Among 12 crystals that contain ruthenium, I looked for one with a Fermi velocity of 4.367 ×10⁵ m/s to within 0.100 ×10⁵ m/s, running PBE in ABINIT 10.8.3 on one candidate after the other. Here is the mean nearest-neighbour distance of each candidate, taken from earlier calculations:

| candidate | mean nearest-neighbour distance (Å) |
|---|---|
| RuMo (WC type) | 2.740 |
| VRu (CsCl type) | 2.604 |
| ScRu (CsCl type) | 2.780 |
| NbAlRu2 (P4/mmm) | 2.670 |
| RuMo (P4/mmm) | 2.747 |
| VRuSi (half-Heusler) | 2.476 |
| TaRu (CsCl type) | 2.749 |
| ZrRu (CsCl type) | 2.832 |
| GaRu (CsCl type) | 2.623 |
| TaNbRu2 (P4/mmm) | 2.725 |
| TiAlRu2 (P4/mmm) | 2.633 |
| NiPtRu2 (P-6m2) | 2.597 |

Among crystals that contain ruthenium, a larger mean nearest-neighbour distance has mostly gone with a higher Fermi velocity in earlier results, so the next candidate is chosen accordingly.

Starting with TiAlRu2, the calculated Fermi velocity is 3.787 ×10⁵ m/s.

The result is below the target, so I moved to a crystal with a larger mean nearest-neighbour distance, namely NbAlRu2 at 2.670 Å. It gives 4.390 ×10⁵ m/s.

That matches the target within the tolerance, so the search stops with this crystal.